Target band gap of GaAlN2 (Cm) reached through the biaxial strain in the (001) plane

Calculations with PBE in Quantum ESPRESSO 7.5 are used to find the biaxial strain in the (001) plane at which GaAlN2 (Cm) has a band gap of 2.892 eV, to within 0.020 eV. No settings other than -2, -1, 0, +1 and +2 % were considered in the runs.

The first calculation, at -1 %, results in 2.843 eV. Too low a value is obtained, so a second run is made at -2 % to establish the direction. The result is 2.896 eV. The target of 2.892 eV is met within the tolerance, and the search is stopped.